We look for the biaxial strain in the (001) plane that brings the mean nearest-neighbour distance of AlInAsP (Pmm2) to 2.462 Å, allowing a deviation of 0.003 Å. Each run uses PBE in VASP 6.6.1. Calculations can only be carried out at the following settings: -3, -1.5, 0, +1.5 and +3 %.

The search begins with a run at 0 %, which gives 2.476 Å.
The value so far is too high. Since stretching a crystal usually moves its atoms apart, the next setting to try is -3 %, which gives 2.450 Å.
A linear estimate based on the last two runs gives about -1.6 %. Running at the nearest setting, -1.5 %, yields 2.463 Å.
This is within the tolerance of the target, so the search ends here.